Our target is a density of states near the Fermi level of 1.874 states/eV per atom, with a tolerance of 0.050 states/eV per atom. The candidates are 10 crystals with the half-Heusler structure that contain tin. We compute their densities of states near the Fermi level one by one with r2SCAN in the unnamed code.

Earlier calculations give the mean nearest-neighbour distance of each candidate. The table below lists these values.

| candidate | mean nearest-neighbour distance (Å) |
|---|---|
| CuAgSn | 2.65 |
| InCuSn | 2.75 |
| LaPdSn | 2.97 |
| MgAgSn | 2.81 |
| LiInSn | 2.81 |
| MgAuSn | 2.79 |
| LaPtSn | 2.97 |
| NiSnC | 2.39 |
| MgCuSn | 2.68 |
| YPdSn | 2.86 |

Among crystals with the half-Heusler structure that contain tin, a larger mean nearest-neighbour distance mostly goes with a higher density of states near the Fermi level. This is known from earlier results. It helps us choose the next candidate.

Step 1: calculate LiInSn. The result is 0.415 states/eV per atom. Too low. Next comes LaPtSn, with a larger mean nearest-neighbour distance of 2.97 Å. It yields 1.858 states/eV per atom. The value matches the target within the tolerance. This crystal is the one sought, found after two runs.